For Pd (fcc), which volume per atom gives a pressure of 1.2 GPa within 2.0 GPa? Calculations with revPBE in the unnamed code answer this. The run grid is fixed at 14.012, 14.434, 14.898, 15.062, 15.34, 16.317, 16.944 and 17.572 Å³. Points between these settings cannot be run.

The first run is at 17.572 Å³. It gives -12.5 GPa. Current result: too low. From physics, a smaller volume means a higher pressure. So the search moves to 16.317 Å³. Result: -5.4 GPa. The last two points, joined by a straight line, hit the target near 15.15 Å³. Next run: 15.062 Å³. Result: 6.7 GPa. By a straight line through the last two results, the target lies at about 15.63 Å³. Closest setting: 15.34 Å³. It gives 2.6 GPa. This is within the tolerance. The search ends after four runs.